At which biaxial strain in the plane normal to [111] does the volume per atom of Al (fcc) come to 16.31 Å³, within 0.02 Å³? This is answered with calculations in the unnamed plane-wave code, using r2SCAN. The available settings are limited to 0, +0.83, +1.25, +1.67, +2.08 and +2.5 %.

We begin with a run at +2.5 %. This gives 16.39 Å³.

The last value was too high. It is known that stretching a crystal usually gives it more volume. We therefore try +2.08 %. With this setting the result is 16.31 Å³.

This is within the tolerance of the target. The search stops here.